The question was at which biaxial strain in the (11-20) plane the strain normal to the plane of GaInAsN (R3m) reached −2.58 %, within 0.30 %. We answered it with LDA calculations in CP2K. We could run the calculations at -2, -1, +1 and +2 % and at no other settings.

First we tried +1 %. That gave −1.34 %. A crystal that is stretched in a plane usually gets thinner across it. The value so far was too high, so this fixed the side to search. We ran +2 % and obtained −2.72 %. This was within the tolerance. The search stopped.